The question is which of 9 single layers has an effective electron mass of 0.33 mₑ, within 0.01 mₑ. The effective electron mass is calculated for one candidate at a time with r2SCAN+D3(BJ) in VASP 6.6.1. All calculations start from structures previously relaxed with PBE+D3(BJ).

The table below lists the band gap for each candidate, taken from earlier calculations.

| candidate | band gap (eV) |
|---|---|
| AlGaIn2Te2Se2 | 1.60 |
| BiTeCl | 2.22 |
| As2Te3 | 0.80 |
| InTe | 1.99 |
| Bi2Sb4Te3Se6 | 1.14 |
| SnS2 | 1.89 |
| GaInSe2 | 2.03 |
| Bi2Se3 | 1.27 |
| PbO | 2.81 |

Guiding the choice is a trend seen in earlier results for single layers, where a larger band gap mostly goes with a larger effective electron mass.

The search opens with AlGaIn2Te2Se2, which gives 0.22 mₑ.

Too low. Next comes BiTeCl, whose band gap is larger, at 2.22 eV, and its result is 0.16 mₑ.

Against the rule of thumb, BiTeCl takes the result further from the target. The band gap alone does not decide, and the search goes on. Since the result is below the target, the next candidate has a larger band gap. The choice is PbO (2.81 eV), which gives 0.33 mₑ.

Its value matches the target of 0.33 mₑ within the tolerance, so the search ends here.